Which of 15 crystals that contain nitrogen has an elastic constant C11 of 448.66 GPa, within 10.00 GPa? The elastic constant C11 is calculated for one candidate at a time with PET-OMat-S in UPET. The candidates and their formation energies from earlier calculations are listed in the table.

| candidate | structure | formation energy (eV/atom) |
|---|---|---|
| Hf5GeN8 | R-3m | -1.333 |
| Hf4Ti3C3N4 | I4mm | -1.427 |
| NbVSiN | R3m | -0.630 |
| AlSn3N | Pm-3m | 0.534 |
| Al2Ga2SbN3 | P3m1 | -0.679 |
| NiN | zinc blende | 0.382 |
| Li2SiN2 | I4/mmm | -0.430 |
| Hf4Sn2CN | P-3m1 | -0.940 |
| VW2N3 | P-6 | -0.522 |
| Al2GaInN4 | P-42m | -0.789 |
| Hf2TiCN2 | P3m1 | -1.544 |
| Ga2B2PN3 | P3m1 | -0.369 |
| InBN2 | P-4m2 | 0.005 |
| Hf2NbMoN4 | P3m1 | -1.028 |
| KCuMoN2 | P-4m2 | 0.023 |

Earlier results on crystals that contain nitrogen give a trend. Where the formation energy is higher, the elastic constant C11 is mostly lower. The choice of candidate follows it. The search starts with KCuMoN2, whose elastic constant C11 is 142.89 GPa. The result lies below the target. Next is Hf4Ti3C3N4, with a lower formation energy of -1.427 eV/atom. It gives 453.00 GPa. This crystal is the one sought. No further candidates need checking.